At which thickness of a film with (110) faces does the minimum direct gap of KH (rock salt) reach 3.56 eV, within 0.01 eV? Calculations with LAK in VASP answer this. The structures used here are those relaxed with PBEsol. Calculations are available only at 4, 7.9, 11.9 and 15.9 Å.

A first run at 4 Å yields 3.32 eV. The first run sat at one end of the settings and fell short of the target. Only one side is left to search, so 11.9 Å comes next, with 3.54 eV.

The last step fell short in the right direction, so 15.9 Å, further on, comes next: 3.56 eV. The target 3.56 eV is met within the tolerance, which ends the search after three runs.